The target is a transverse strain of -0.37 % for Ti2Al3PtRu4 (R3m), within 0.08 %. To find the strain along [0001] under uniaxial stress that gives it, runs with r2SCAN+rVV10 in VASP 6.6.1 were made. Runs are restricted to -3, -1.5, +1.5 and +3 %, and no intermediate settings can be computed.

At +3 %, the first run gives -0.80 %. It is known that a crystal that is stretched in one direction usually shrinks across it. As the current value is too low, the next setting is -1.5 %, and it gives 0.42 %. A straight line through the last two runs reaches the target at about +1.4 %. The nearest available setting is +1.5 %, which gives -0.41 %. With this, the search is complete after three runs.

In the table that follows, each run is given in the order in which it was performed.

```
strain (%)  transverse strain (%)
3                           -0.80
-1.5                         0.42
1.5                         -0.41
```